## Which biaxial strain in the (010) plane gives BN (Fmm2) the strain normal to the plane we want?

The task is to find the biaxial strain in the (010) plane at which BN (Fmm2) has a strain normal to the plane of 0.09 %, within 0.02 %. I use LDA in SIESTA for the calculations. You can choose among -2.4, -1.2, +1.2 and +2.4 %, since these are the settings at which runs can be done.

At -1.2 %, the first result is -0.14 %.

I am below the target and do not yet know in which direction to go. At +2.4 % I get 0.19 %.

According to a linear estimate from the last two runs, about +1.3 % should hit the target. The nearest available choice is +1.2 %. It yields 0.10 %.

That is close enough to 0.09 %, and the search ends.